We want the strain along [100] under uniaxial stress at which TiZnWO6 (Cm) has a volume per atom of 11.32 Å³, within 0.01 Å³. The calculations for this are done with LDA in VASP 6.6.1. We can only run the calculations at the following settings: -1, 0, +1 and +2 %. Values in between are not available.

Our first run is at +1 %. It gives 11.37 Å³. The current result is too high. We can use what we know, namely that stretching a crystal usually gives it more volume, to pick -1 % as the next setting. It gives 11.28 Å³. The linear estimate from the last two runs is about -0.1 %. The closest setting we can use is 0 %, which gives 11.32 Å³. This falls within the tolerance, so the search is finished.